Searching crystals with the Heusler structure for a chosen volume per atom

Task: among 14 crystals with the Heusler structure, find one whose volume per atom is 10.32 Å³, within 0.40 Å³. The volume per atom comes from PET-OMat-S calculations in UPET, done one at a time.

The mean atomic mass of every candidate is known beforehand:

\begin{tabular}{lr}
\hline
candidate & mean atomic mass (u) \\
\hline
LiTa2Mo & 116 \\
VFe2Sn & 70 \\
VGaCo2 & 60 \\
LiMg2Tl & 65 \\
FeCo2Ge & 62 \\
Cu2PdSn & 88 \\
Eu2InHg & 155 \\
CoAg2Sb & 99 \\
ZnNi2C & 49 \\
AgPd2Ru & 105 \\
LiPd2Sn & 85 \\
VNi2Pb & 94 \\
MnAg2Si & 75 \\
AlCu2Au & 88 \\
\hline
\end{tabular}

Among crystals with the Heusler structure, a higher mean atomic mass mostly goes with a larger volume per atom, according to earlier results. The search uses this as a guide.

1. CoAg2Sb is calculated first. The result is 18.34 Å³.
2. That is too high, so the next candidate has a lower mean atomic mass: VGaCo2, with 60 u. It gives 11.96 Å³.
3. A linear estimate through the last two points gives a mean atomic mass of about 50 u. The nearest candidate still untried is ZnNi2C, at 49 u, and it gives 10.18 Å³.

ZnNi2C meets the target with 10.18 Å³, after three runs.